# Dependence of the density of Pb6Te2SeS3 (P2/m) on biaxial strain in the (001) plane

A target density of 7.54 g/cm³, with a tolerance of 0.01 g/cm³, is set for Pb6Te2SeS3 (P2/m). The required biaxial strain in the (001) plane is located by calculations with PET-OMat-S in UPET. The available settings are limited to -1.5, 0, +1.5 and +3 %.

The search is started at -1.5 %, where 7.73 g/cm³ is obtained.

The value obtained so far is too high. Since stretching a crystal usually lowers its density, +1.5 % was run next, and 7.54 g/cm³ was obtained.

The result is close enough to 7.54 g/cm³, so the search is ended. In total, two runs were made.